## Screening silver-doped crystals that contain oxygen by substitution energy

Among 9 silver-doped crystals that contain oxygen, you look for a substitution energy of 3.944 eV, with a tolerance of 0.400 eV. The calculations run one by one in SevenNet with SevenNet-0.

The following table shows, for each candidate, the distance to the site's neighbours that earlier calculations report.

| candidate | crystal structure | defect | mean distance to neighbours (Å) |
|---|---|---|---|
| Ta2O5 | C2/c | Ag-doped, cell of 28 atoms | 2.11 |
| TiSiO4 | Cmmm | Ag-doped, cell of 24 atoms | 2.13 |
| MgCuO2 | P2_1/m | Ag-doped, cell of 32 atoms | 2.38 |
| LiNbO3 | R3c | Ag-doped, cell of 40 atoms | 2.47 |
| Zn2SiO4 | I-42d | Ag-doped, cell of 28 atoms | 2.20 |
| Sr2TiSnO6 | I4/m | Ag-doped, cell of 40 atoms | 2.89 |
| ZnHgC2O6 | R-3 | Ag-doped, cell of 40 atoms | 2.41 |
| Mg4ZnO5 | R-3m | Ag-doped, cell of 40 atoms | 2.29 |
| HfSiO4 | F-43m | Ag-doped, cell of 24 atoms | 1.99 |

Earlier results for silver-doped crystals that contain oxygen show that a larger distance to the site's neighbours mostly goes with a lower substitution energy. We use this to choose the next candidate. The search begins with Ag-doped Ta2O5. The calculation yields a substitution energy of 12.967 eV. That is too high, so the next candidate has a larger distance to the site's neighbours: Ag-doped LiNbO3, with 2.47 Å. It gives 3.833 eV. The value is close enough to 3.944 eV, so this crystal is the answer.